### Which biaxial strain in the (0001) plane gives Mn2TeSe (P-6m2) the volume per atom we want?

For Mn2TeSe (P-6m2), the aim is a volume per atom of 21.08 Å³, within 0.04 Å³. The question is what biaxial strain in the (0001) plane gets there, and PBE calculations in GPAW answer it. Runs are possible at -1.6, -0.8, 0, +0.8 and +1.6 %, and at no other settings.

At −0.8 %, the starting point, the result is 20.89 Å³. The result so far is too low, and physics points the way: stretching a crystal usually gives it more volume. Moving accordingly to 0 % gives 21.10 Å³. At 0 %, with 21.10 Å³, the target of 21.08 Å³ is reached within the tolerance. Interpolated between the calculated points, the setting for exactly 21.08 Å³ comes to about −0.076 %.